The aim is to find, among 9 crystals of four elements, one with a minimum direct gap of 4.8 eV within 0.1 eV. Candidates are calculated one by one using optB88-vdW in SIESTA 5.4.2. For reference, the table below lists the volume per atom of every candidate, taken from earlier calculations.

| candidate | volume per atom (Å³) |
|---|---|
| SrTi2PbO6 (P4/mmm) | 12.35 |
| LiLuH2F2 (R3m) | 12.08 |
| Mg5TeSe2S2 (I-4m2) | 26.85 |
| Sc4ZnCdO8 (F-43m) | 12.71 |
| LaLuAl2O6 (R32) | 10.75 |
| ScAlInN3 (P3m1) | 11.13 |
| Rb2TaNbO6 (P4/mmm) | 13.36 |
| CaTi2PbO6 (P4mm) | 12.36 |
| HfHgCO (P3m1) | 17.24 |

Among crystals of four elements, a larger volume per atom has mostly gone with a smaller minimum direct gap in earlier results. The search uses this to decide which candidate to try.

1. We begin with HfHgCO, which gives 1.9 eV.
2. The last result is short of the target, so the search moves to LaLuAl2O6, which has a smaller volume per atom (10.75 Å³). It returns 4.8 eV.

The value is close enough to 4.8 eV, so this is the crystal required.